Which of 10 crystals that contain cobalt has a density of 8.77 g/cm³, within 0.20 g/cm³? Each candidate is calculated in turn. The calculations use EAM in LAMMPS 22 Jul 2025.

For all candidates, the mean atomic mass is known in advance. The values follow.

| candidate | mean atomic mass (u) |
|---|---|
| Zr2FeCo3 (R-3m) | 69 |
| CoCu2Pt (Pmmm) | 95 |
| Fe3Co (Cu3Au type) | 57 |
| Co2Ni4Pt (R-3m) | 78 |
| CoNi5 (C2/m) | 59 |
| Fe7Co4Ni3 (Pm) | 57 |
| Co3Ni3WMo (P3m1) | 79 |
| Fe4Co3Ni3Pd2 (P321) | 66 |
| FeCoNi2 (R3m) | 58 |
| FeCoNi4Pt2 (Pmmm) | 92 |

The candidates are crystals that contain cobalt. For such crystals that contain cobalt, earlier results link a higher mean atomic mass with a higher density in most cases. The choice relies on this link.

A first calculation for Fe3Co gives 8.10 g/cm³.

The value falls short. A higher mean atomic mass should help. CoNi5 has 59 u and gives 8.91 g/cm³.

The match is found. The search ends here, after two runs.